The lattice parameter a is calculated with SevenNet-0 in SevenNet 0.13.0 for one candidate at a time, until one of 12 crystals of space group Fm-3m that contain oxygen gives 7.4981 Å within 0.0200 Å.

Each candidate is listed below together with its known mean atomic mass.

```
candidate  mean atomic mass (u)
Sr2HfCrO6                 50.17
Ba2LaAsO6                 58.45
CsRbSb2O6                 55.79
Sc2TiAlO6                 26.08
Ba2ZrTiO6                 50.97
Mg2ZrHfO6                 41.43
BaSrHf2O6                 67.79
Ba2ZrSnO6                 58.06
Ba2CaIrO6                 60.30
BaSrRu2O6                 52.31
Ba2TlReO6                 76.12
BaSrTa2O6                 68.28
```

Earlier results for crystals of space group Fm-3m that contain oxygen show that those with a higher mean atomic mass mostly have a larger lattice parameter a. This is used to guide the choice of candidates. First, Ba2TlReO6 is calculated. Its lattice parameter a is 8.8930 Å. Too high. A lower mean atomic mass is chosen next, that of Sc2TiAlO6 (26.08 u), which yields 7.4957 Å. This matches 7.4981 Å within the tolerance, so the search is concluded with this crystal.